Search among crystals of space group P6/mmm for a specified density

Among 9 crystals of space group P6/mmm, a crystal with a density of 12.63 g/cm³ (tolerance 0.30 g/cm³) is sought. Candidates are calculated one after the other with LDA using SIESTA. The mean atomic mass of each candidate is already known and is listed below.

```
candidate  mean atomic mass (u)
NaAu5                       168
WO3                          58
Ni3AuSn2                    102
CuSn                         91
RbAu5                       178
CaCu5                        60
MoB2                         39
CaPt5                       169
KAu5                        171
```

In earlier results for crystals of space group P6/mmm, the mean atomic mass and the density mostly rise together: a higher mean atomic mass is accompanied by a higher density. The choice of candidates follows this trend. Starting with WO3, the result is 6.50 g/cm³. As the value lies below the target, NaAu5 is selected, having a higher mean atomic mass of 168 u. It gives 14.16 g/cm³. Too high a value calls for a lower mean atomic mass, and CuSn, with 91 u, is calculated next, yielding 8.32 g/cm³. The value falls short of the target. Next, Ni3AuSn2 is chosen for its higher mean atomic mass (102 u), and 10.73 g/cm³ is obtained. On the basis of the results obtained and the rule by which the search was guided, the wanted crystal is expected to have a mean atomic mass between 102 u and 168 u. No untried candidate falls within this range, and the search is therefore closed without a match. The closest result, 14.16 g/cm³, was obtained for NaAu5.